Finding the strain along [111] under uniaxial stress at which PbSe (rock salt) reaches a given maximum zone-centre phonon frequency without LO shift

Using PBEsol in CP2K, we search for the strain along [111] under uniaxial stress at which the maximum zone-centre phonon frequency without LO shift of PbSe (rock salt) lies within 1 cm⁻¹ of 68 cm⁻¹. Only the settings -3.6, -2.4, -1.2 and 0 % are open to calculation, so the search proceeds over this list alone.

The first run, at -1.2 %, gives 64 cm⁻¹. This is too low, and a single run does not tell us which way to go, so we make a second run at -2.4 %. It gives 68 cm⁻¹. The result lies within the tolerance, and the search for 68 cm⁻¹ is complete after two runs.